**Finding the share of S replaced by Te at which HfSO5 (Pnma) reaches a target lattice parameter a**

Calculations with PBE in VASP 6.6.1 are used to locate the share of S replaced by Te at which HfSO5 (Pnma) has a lattice parameter a of 12.495 Å, within 0.040 Å. Calculations are available only at 0, 25, 50, 75 and 100 %.

The first run, at 0 %, gives 11.638 Å. A value that is too low at the extreme setting of the range leaves only one direction open. The search continued with 50 % and obtained 12.038 Å. The direction was right, but the step fell short, so the search proceeds to 100 %. The result is 12.488 Å. The value falls within the tolerance, which ends the search after three runs.